### A screen of crystals with the fcc structure for a chosen Debye temperature

We search 13 crystals with the fcc structure for one with a Debye temperature of 413.2 K to within 20.0 K. Candidates are calculated one after another using PET-OMAD-S in UPET.

Earlier calculations provide the volume per atom for every candidate. These values are collected below.

| candidate | volume per atom (Å³) |
|---|---|
| Ag | 16.60 |
| Rh | 13.48 |
| Sr | 51.97 |
| Sc | 23.56 |
| Al | 16.18 |
| Au | 16.94 |
| Fe | 9.86 |
| Tc | 14.08 |
| Pd | 14.54 |
| Pb | 30.06 |
| Be | 7.92 |
| Re | 14.61 |
| Ca | 40.50 |

Among crystals with the fcc structure, a larger volume per atom has mostly gone together with a lower Debye temperature in earlier results, and the choice of candidates is guided by this.

The search begins with Ca. Its Debye temperature is 217.8 K. Since the result is too low, the next candidate should have a smaller volume per atom. We choose Pb, with 30.06 Å³, and obtain 91.1 K. Contrary to the rule of thumb, Pb takes the result further from the target. The volume per atom evidently does not decide alone, and we continue. With the result below the target, we continue with Au, whose volume per atom is smaller at 16.94 Å³. It gives 126.0 K. Because this is too low, the search moves to Be, a crystal with a smaller volume per atom of 7.92 Å³. Its result is 1268.6 K. The last two results define a straight line that reaches the target at a volume per atom of about 14.67 Å³. The nearest candidate still available is Re, with 14.61 Å³, and its result is 359.2 K. A straight line through the last two results puts the target at a volume per atom of about 14.21 Å³. Of the crystals left, Tc comes nearest, with 14.08 Å³, and gives 403.9 K. The search thus ends with this crystal, which meets the target within the tolerance.